### Selection among cadmium-doped crystals by substitution energy

Among 9 cadmium-doped crystals, one with a substitution energy of 1.071 eV, within 0.100 eV, was searched for by calculating candidates one by one with r2SCAN in the unnamed code.

For each candidate, the table below lists the distance to the site's neighbours from earlier calculations.

```
candidate	crystal structure	defect	mean distance to neighbours (Å)
ScAl2GaN4	Pm	Cd-doped, cell of 32 atoms	2.18
Zn3GaInO6	R3m	Cd-doped, cell of 44 atoms	2.26
NaAu2	cubic Laves	Cd-doped, cell of 24 atoms	3.28
Sc2GaInO6	R3	Cd-doped, cell of 40 atoms	2.23
ScInCu2O4	P-3m1	Cd-doped, −1% biaxial strain in the (0001) plane, cell of 32 atoms	2.26
Ga2S3	P6_1	Cd-doped, cell of 30 atoms	2.53
In3AgP2Se2	P-4m2	Cd-doped, cell of 32 atoms	2.56
Ga4SbAs2N	Pmm2	Cd-doped, cell of 32 atoms	2.44
AlAs	NiAs type	Cd-doped, cell of 48 atoms	2.76
```

In earlier results for cadmium-doped crystals, those with a larger distance to the site's neighbours were mostly found to have a lower substitution energy, and the candidates were selected accordingly.

We began with Cd-doped Zn3GaInO6, whose substitution energy comes out as 3.090 eV. Next, Cd-doped AlAs was chosen for its larger distance to the site's neighbours of 2.76 Å, since the previous value was too high. It yields 1.177 eV. Being too high, the value calls for a larger distance to the site's neighbours. For Cd-doped NaAu2, with 3.28 Å, the result is 0.680 eV. With the results in hand and the search rule applied, the wanted crystal is expected to have a distance to the site's neighbours between 2.76 Å and 3.28 Å. Among the candidates not yet tried, none lies in that range, and the search therefore ends here. The closest value was found for Cd-doped AlAs, namely 1.177 eV.